Screening crystals that contain nickel for a given maximum atomic spin moment

The task is to pick out, from 10 crystals that contain nickel, a crystal whose maximum atomic spin moment is 3.12 μB within 0.09 μB. Candidates are run one after another with LAK in VASP. Structures were relaxed beforehand with PBE. The candidates and their densities of states near the Fermi level, known from earlier runs:

\begin{tabular}{lr}
\hline
candidate & DOS within 0.2 eV of the Fermi level (states/eV per atom) \\
\hline
Fe4NiPtIr2 (C2/m) & 0.826 \\
Ni7Pt (Fm-3m) & 0.926 \\
Ni3Pd (Cu3Au type) & 1.142 \\
FeNiPt2 (P4/mmm) & 0.508 \\
Ni7Pd (Fm-3m) & 0.919 \\
CoNiCu (P3m1) & 0.689 \\
NiPd3 (Cu3Au type) & 1.206 \\
FeNi (I4\_1/amd) & 0.673 \\
CoNi2Pt (Pmmm) & 0.755 \\
NiPd (R-3m) & 0.364 \\
\hline
\end{tabular}

For crystals that contain nickel, a higher density of states near the Fermi level has mostly gone with a smaller maximum atomic spin moment in earlier results. This guides the choice here.

Started with Ni7Pd. Its maximum atomic spin moment comes out at 0.93 μB. That is below the target. Moved to a lower density of states near the Fermi level with FeNiPt2, at 0.508 states/eV per atom. Result: 3.53 μB. Linear estimate from the last two results: target near a density of states near the Fermi level of 0.573 states/eV per atom. Closest remaining candidate is FeNi (0.673 states/eV per atom). Result: 3.08 μB. This is the crystal sought (target 3.12 μB). Search stopped after three runs.